For TaAlO4 (Cmc2_1), find the biaxial strain in the (001) plane that gives a band gap of 3.44 eV, to within 0.03 eV. You compute each setting with PBEsol in the unnamed code. Only the settings -1.5, -0.75, 0, +0.75 and +1.5 % are available for runs.

The first run, at 0 %, gives 3.30 eV. That is too low, and one run does not show which way to go, so the second run uses +0.75 %. It gives 3.16 eV. A straight line through the last two runs reaches the target at about -0.75 %. The nearest available setting is -0.75 %, which gives 3.45 eV. The value is within the tolerance, and the search ends after three runs.